### Searching crystals of space group Cc that contain oxygen for a given shear modulus

Which of these 12 crystals of space group Cc that contain oxygen reaches a shear modulus of 31.4 GPa, within 1.0 GPa? Candidates are calculated singly with MACE-MPA-0 in MACE 0.3.16. From earlier calculations, the candidates have the following values of formation energy.

```
candidate,formation energy (eV/atom)
AlP3O9,-2.52
HfSiN2O,-1.89
ScAlO3,-3.35
TiSiN2O,-1.74
HfGeN2O,-1.31
SiGeCSO,-0.55
ZrSiN2O,-1.77
ScInO3,-2.60
GeCO4,-1.34
Al2Ga2CO4,-1.92
BaGa2O4,-2.37
SiCO4,-1.96
```

Earlier results for crystals of space group Cc that contain oxygen show formation energy and shear modulus mostly moving in opposite directions: a higher formation energy, a lower shear modulus. The next candidate is chosen accordingly.

Calculating Al2Ga2CO4 first yields a shear modulus of 48.9 GPa.

The result is above the target, so we move to a higher formation energy and take HfGeN2O, at −1.31 eV/atom. Result: 23.1 GPa.

The last two results, on a straight line, meet the target at a formation energy of about −1.51 eV/atom. Nearest among those left: GeCO4, −1.34 eV/atom, giving 23.4 GPa.

This is too low, so a crystal with a lower formation energy comes next: ZrSiN2O, with a formation energy of −1.77 eV/atom. It gives 38.9 GPa.

By a straight line through the last two points, the target needs a formation energy near −1.56 eV/atom. TiSiN2O, with −1.74 eV/atom, is closest among the rest and yields 32.4 GPa.

The search ends here: this crystal is the one sought, after five runs.